We are looking among 12 crystals of three elements for one with a maximum zone-centre phonon frequency without LO shift of 314.45 cm⁻¹, give or take 20.00 cm⁻¹. Each candidate is calculated separately with PET-OMat-S in UPET 0.3.1.

This table gives the known mean atomic mass for every candidate.

```
candidate     structure  mean atomic mass (u)
ZnIn2O4          spinel                    51
GaIn3P4            Amm2                    67
Na2VF6             C2/m                    23
MgAu2C2           P-3m1                    88
MgCuO2           Pmc2_1                    30
PtW2Ge5          P4/mmm                   116
MgAgSb     half-Heusler                    85
Fe2NiPt            Pmm2                    91
LiGaS2             R-3m                    35
MnAlPd2         Heusler                    74
Fe5Ni2Pt3        P4/mmm                    98
LiMgSb     half-Heusler                    51
```

The choice follows a trend seen for crystals of three elements. Earlier results show that a higher mean atomic mass mostly comes with a lower maximum zone-centre phonon frequency without LO shift.

1. First up is MnAlPd2, which gives 242.37 cm⁻¹.
2. Too low. We move to a lower mean atomic mass and take ZnIn2O4, with 51 u, which gives 554.33 cm⁻¹.
3. A straight line through the last two results puts the target at a mean atomic mass of about 69 u. The nearest remaining candidate is GaIn3P4, at 67 u, and it gives 323.99 cm⁻¹.

That is close enough to 314.45 cm⁻¹. This crystal is the answer, and the search took three runs.